Target: a minimum direct gap of 2.9 eV, within 0.1 eV, among 12 crystals that contain silver. Each candidate is calculated in turn with PBEsol in VASP 6.6.1.

The candidates and their formation energy, taken from earlier calculations:

```
candidate             formation energy (eV/atom)
Li7AgO4 (R-3m)                            -1.427
BaMgAg2P2O8 (P-3m1)                       -2.174
MgAg2SnS4 (I-4)                           -0.549
Ag3SbO3 (R3c)                             -0.564
SrAg2Se2 (P-3m1)                          -0.860
GaAg2BiO4 (P-3m1)                         -0.904
AgPS2 (R-3)                               -0.147
CoAgO2 (P6_3/mmc)                         -0.864
ScAgSeS (Cc)                              -1.013
GaAgTeS (I2_12_12_1)                      -0.337
AgAu3O2 (R-3m)                             0.012
Cs2AgSbCl6 (Fm-3m)                        -1.343
```

The choice was guided by earlier results for crystals that contain silver: where the formation energy is higher, the minimum direct gap is mostly smaller.

The first candidate is Li7AgO4, with a minimum direct gap of 2.7 eV. Too low. Next comes BaMgAg2P2O8, whose formation energy is lower (-2.174 eV/atom). Result: 2.9 eV. With this, a crystal matching the target of 2.9 eV is identified. The search ends here.